Calculations in VASP 6.6.1 with PBEsol are used here. They should find the shear strain between [110] and [001] at which GaN (zinc blende) reaches a mean nearest-neighbour distance of 1.9318 Å, within 0.0008 Å. We may pick from 0, +1.5, +3 and +4.5 %. No other setting can be run.

The first run, at 0 %, gives 1.9470 Å. At the end of the range, the first run gave a value that is too high. That leaves settings on one side only. Next is +3 %, which gives 1.9365 Å. A straight line through the last two runs reaches the target near +4.3 %. The closest available setting is +4.5 %. It gives 1.9316 Å. That is close enough to 1.9318 Å. The search stops after three runs.